I want to find, among 15 crystals of space group P1, one with a formation energy of -0.95 eV/atom, within 0.10 eV/atom. I compute the candidates one after another with MACE-MPA-0+D3(BJ) in MACE 0.3.16. Earlier calculations give the following mean nearest-neighbour distance for the candidates.

| candidate | mean nearest-neighbour distance (Å) |
|---|---|
| Mg3ZnSi4P8 | 2.296 |
| Hg2GeSnAsP3 | 2.419 |
| YAl2Ga2InN6 | 1.949 |
| AlIn2Se3 | 2.514 |
| Mg5ZnHg2Te4S4 | 2.540 |
| NaLiY2S4 | 2.667 |
| ZrHfTi2O8 | 1.998 |
| Hf2TiGeO8 | 1.894 |
| MgZn5Hg2Te4S4 | 2.463 |
| HfSiGe2N4O2 | 1.760 |
| Mg3ZnSi4N8 | 1.823 |
| Mg3ZnSi4As8 | 2.411 |
| ZrSi3Ge2O12 | 1.675 |
| TiSi2GeN4O2 | 1.705 |
| Be4I5Br3 | 2.287 |

Guide for the search: among crystals of space group P1, earlier results show that a larger mean nearest-neighbour distance mostly comes with a higher formation energy. I start with Mg5ZnHg2Te4S4. Its formation energy comes out as -0.77 eV/atom. Too high. The next candidate has a smaller mean nearest-neighbour distance: MgZn5Hg2Te4S4 (2.463 Å). The result is -0.50 eV/atom. For MgZn5Hg2Te4S4, the value went the wrong way, contrary to the rule of thumb, so the mean nearest-neighbour distance does not decide everything. I go on. Since the result exceeds the target, I choose Mg3ZnSi4P8, with a smaller mean nearest-neighbour distance of 2.296 Å. It yields -0.39 eV/atom. The result for Mg3ZnSi4P8 went against the expected direction, so the mean nearest-neighbour distance is not all that matters. I carry on with the search. With the result above the target, I go to a smaller mean nearest-neighbour distance and calculate ZrHfTi2O8 (1.998 Å). It gives -3.41 eV/atom. I estimate with a straight line through the last two results that the target lies at a mean nearest-neighbour distance of about 2.241 Å. The nearest remaining candidate, Be4I5Br3 (2.287 Å), gives -1.00 eV/atom. This is the crystal sought. The search is complete.